Here it is shown how the strain along [100] under uniaxial stress can be found at which the volume per atom of Mo4Se7S (Pm) equals 20.149 Å³ to within 0.020 Å³. Each run is a calculation with r2SCAN+D3(BJ) in the unnamed plane-wave code. Runs are restricted to a fixed set of settings, namely -2, -1, 0, +1 and +2 %.

A value of 20.034 Å³ is found in the first run, which is made at -1 %. The result obtained so far is too low. This can be corrected by using the fact that stretching a crystal usually gives it more volume. On that basis +1 % is chosen, giving 20.275 Å³. A straight line through the last two runs reaches the target at about 0.0 %. The nearest setting available is 0 %, where 20.155 Å³ is obtained. The target is therefore met within the tolerance, and the search ends here after three runs.

All runs described above are listed in the table below, in the order in which they were made.

```
strain (%)  volume per atom (Å³)
-1                        20.034
1                         20.275
0                         20.155
```